The search concerns InCu2Au (F-43m) and asks which pressure brings its volume per atom to 14.629 Å³, within 0.070 Å³. The answer is obtained from r2SCAN+D3(BJ) calculations in GPAW 26.7.0. Calculations are available only at 0, 4, 8, 12 and 16 GPa.

The first run, at 0 GPa, gives 15.344 Å³. Because pressure lowers the volume per atom, a value that is too high points to 8 GPa as the next setting. This run gives 14.589 Å³.

The value is thus close enough to the target of 14.629 Å³, and the search concludes. If interpolated between the runs, a value of exactly 14.629 Å³ is obtained at approximately 7.58 GPa.